Which of 14 selenium-doped crystals has a change in volume per atom of 3.57 %, within 0.30 %? The change in volume per atom is computed one candidate at a time with r2SCAN in the unnamed plane-wave code. Each candidate's distance to the site's neighbours, from earlier calculations:

| candidate | crystal structure | defect | mean distance to neighbours (Å) |
|---|---|---|---|
| Ba2In2O5 | Ima2 | Se-doped, cell of 36 atoms | 2.517 |
| SrSiO3 | cubic perovskite | Se-doped, cell of 40 atoms | 2.358 |
| Zr2CS | P6_3/mmc | Se-doped, cell of 32 atoms | 2.739 |
| BaZn2P2 | I4/mmm | Se-doped, cell of 25 atoms | 2.650 |
| In7As4P3 | R3 | Se-doped, cell of 28 atoms | 2.749 |
| Sb3Te2 | R-3m | Se-doped, cell of 65 atoms | 3.264 |
| Na4Li2MnCl8 | I4/mmm | Se-doped, cell of 30 atoms | 2.793 |
| LiTaO3 | R3c | Se-doped, cell of 40 atoms | 2.524 |
| Al4SbAs2P | P-42m | Se-doped, cell of 32 atoms | 2.575 |
| ZnO | rock salt | Se-doped, cell of 54 atoms | 2.363 |
| InN | zinc blende | Se-doped, cell of 32 atoms | 2.591 |
| Mg2SiO4 | spinel | Se-doped, cell of 28 atoms | 2.126 |
| MgCd2Hg2Te5 | I-4m2 | Se-doped, cell of 30 atoms | 2.710 |
| Zn2BiSbO6 | R-3 | Se-doped, cell of 30 atoms | 2.590 |

The choice uses a trend from earlier results for selenium-doped crystals: where the distance to the site's neighbours is larger, the change in volume per atom is mostly smaller.

The first candidate is Se-doped Al4SbAs2P, with a change in volume per atom of 0.68 %.

Too low. A smaller distance to the site's neighbours should help, so the next candidate is Se-doped SrSiO3, with a distance to the site's neighbours of 2.358 Å. It gives 11.02 %.

A linear estimate from the last two points gives a distance to the site's neighbours of about 2.514 Å. Se-doped Ba2In2O5 (2.517 Å) is nearest and gives 4.43 %.

Linear estimate: the target sits at a distance to the site's neighbours near 2.538 Å. Of the remaining candidates, Se-doped LiTaO3 (2.524 Å) is closest, giving 3.29 %.

3.29 % for Se-doped LiTaO3 is close enough to 3.57 %. That took four runs.